A target electron affinity among films with (10-10) faces

The task: find one of 12 films with (10-10) faces whose electron affinity is 1.60 eV, within 0.10 eV. We calculate candidates one by one with PBE0@PBE in GPAW. We take the structures as relaxed with PBEsol. We already know the band gap of every candidate from earlier calculations. Here they are.

```
candidate	crystal structure	film	band gap (eV)
AlGa2N3(10-10)	–	8 Å, Al at the surface	3.7
GaSb(10-10)	–	8 Å, Sb at the surface	1.7
Sr2MgH6(10-10)	P-3m1	9.4 Å	3.1
BeO(10-10)	wurtzite	9.3 Å	8.0
Ga2SbAs(10-10)	–	8 Å, As at the surface	1.9
MgZnO2(10-10)	R-3m	5.2 Å	3.0
Cd4TeSe3(10-10)	–	15 Å, Te at the surface	2.0
Ga2BN3(10-10)	–	8 Å, B at the surface	4.0
AlInO3(10-10)	P6_3/mmc	8.5 Å	3.8
MgS(10-10)	P6_3mc	3.5 Å	5.3
GaAs(10-10)	wurtzite	3.5 Å	3.1
YF3(10-10)	P-3m1	17.0 Å	10.2
```

Earlier results for films with (10-10) faces show that those with a larger band gap mostly have a smaller electron affinity. We use this to guide the choice.

The search begins with Cd4TeSe3(10-10), at an electron affinity of 3.95 eV. This is too high. So we pick a crystal with a larger band gap: BeO(10-10), with 8.0 eV. It gives 0.76 eV. The result lies below the target. The next candidate needs a smaller band gap. We take MgS(10-10) (5.3 eV) and get 2.00 eV. We stop the search after three runs. The results and the rule behind the search say that the wanted crystal should have a band gap between 5.3 eV and 8.0 eV. None of the untried candidates lies there. Among the crystals tried, MgS(10-10) comes closest, at 2.00 eV.